Matching a required formation energy within crystals that contain strontium

The task is to find, among 10 crystals that contain strontium, one whose formation energy equals −2.97 eV/atom within 0.10 eV/atom. Each candidate is calculated in turn with VASP at the PBEsol level.

For each candidate, the volume per atom from earlier calculations is given in the table below.

```
candidate    structure  volume per atom (Å³)
SrSiSb2           P3m1                 32.89
BaSrZrTiO6        Pmm2                 13.45
Sr3Hf2SnO9       P-3m1                 13.62
Sr3TiNb2O9       P-3m1                 12.60
SrLaCuBO5         P4bm                 12.24
BaSrZrSnO6        P4mm                 14.06
BaSrHfSnO6      P4/nmm                 13.92
BaSrPI             R3m                 36.25
SrCa3       Cu3Au type                 43.22
Ba2SrTi3O9        Cmm2                 12.47
```

In earlier results for crystals that contain strontium, the volume per atom and the formation energy mostly rise together: a larger volume per atom is accompanied by a higher formation energy. The choice of candidates follows this trend. The search is begun with SrCa3, for which 0.01 eV/atom is obtained. Too high a value calls for a smaller volume per atom, and BaSrZrSnO6, with 14.06 Å³, is calculated next, yielding −2.87 eV/atom. This is the crystal that was sought, and the search ends after two runs.